Calculations with optPBE-vdW in VASP were run to find the biaxial strain in the (10-10) plane that brings the minimum direct gap of SiBPN4 (R3) to 4.19 eV, within 0.02 eV. Runs are restricted to 0, +1.5, +3 and +4.5 %, and no intermediate settings can be computed.

At +3 %, the first run gives 4.37 eV.

One run leaves the direction open, and the value is too high. The second run, at 0 %, gives 4.62 eV.

The last two runs, joined by a straight line, point to about +5.2 %. Taking the nearest setting, +4.5 %, gives 4.20 eV.

This lies within the tolerance, and the search ends here.